The question is at which thickness of a film with (100) faces the electron affinity of SiO2 (rutile) reaches 3.53 eV, within 0.01 eV. Calculations with revPBE in GPAW are used to answer it. Prior to these calculations, all structures had been relaxed using PBEsol. Calculations could be carried out only at the following settings: 6.3, 10.5, 14.7 and 18.9 Å.

The initial run at 18.9 Å returned 3.51 eV.

Because the first run was made at the extreme setting and its result was too low, the search can proceed in one direction only. The run at 10.5 Å followed and gave 3.58 eV.

The runs at 10.5 Å and 18.9 Å fall on either side of the target. The next calculation, at 14.7 Å, gave 3.53 eV.

This result falls within the accepted tolerance around the target of 3.53 eV. No further setting was tested.